**Finding the strain along [111] under uniaxial stress that gives GaN (zinc blende) a wanted band gap**

Here we search for the strain along [111] under uniaxial stress that gives GaN (zinc blende) a band gap of 2.138 eV, within 0.009 eV, using r2SCAN+D3(BJ) in GPAW 26.7.0. Only the settings 0, +0.75, +1.5 and +2.25 % are available for runs.

We start at +2.25 % and get 2.014 eV. The first result, taken at an end of the range, was too low. That leaves settings on one side only, so we go on with +0.75 %, which yields 2.141 eV. This is within the tolerance, so the search stops here. An interpolation between the runs puts exactly 2.138 eV at about +0.785 %.